### Which biaxial strain in the (001) plane puts the mean nearest-neighbour distance of AlN (rock salt) where I want it

I am searching for the biaxial strain in the (001) plane that brings the mean nearest-neighbour distance of AlN (rock salt) to 1.9473 Å, within 0.0040 Å. Each run is a PBEsol calculation in the unnamed code. For this, I am restricted to runs at -3.6, -2.4, -1.2 and 0 %.

First setting tried: 0 %. Result: 2.0226 Å. Result is too high. From physics, stretching a crystal usually moves its atoms apart. Next I ran -2.4 %, and it gave 1.9741 Å.

A straight line through the last two runs reaches the target at about -3.7 %. The nearest setting available is -3.6 %, which gives 1.9498 Å. Close enough to 1.9473 Å. Search done.